**KMnF3 (cubic perovskite): setting the strain normal to the plane by changing the biaxial strain in the (001) plane**

The target is a strain normal to the plane of 0.695 % for KMnF3 (cubic perovskite), with a tolerance of 0.100 %. The biaxial strain in the (001) plane is varied, and each setting is calculated with PET-OMat-S in UPET 0.3.1. Only the values -2, -1, +1 and +2 % can be sampled in the calculations.

A first run at -2 % yields 1.402 %. The value so far is too high. We know that a crystal that is stretched in a plane usually gets thinner across it. The next run therefore used +1 %. It gave -0.613 %. A straight line through the last two runs reaches the target at about -0.9 %. The nearest available setting is -1 %, which gives 0.668 %. This meets the target of 0.695 % within the tolerance. The search ends.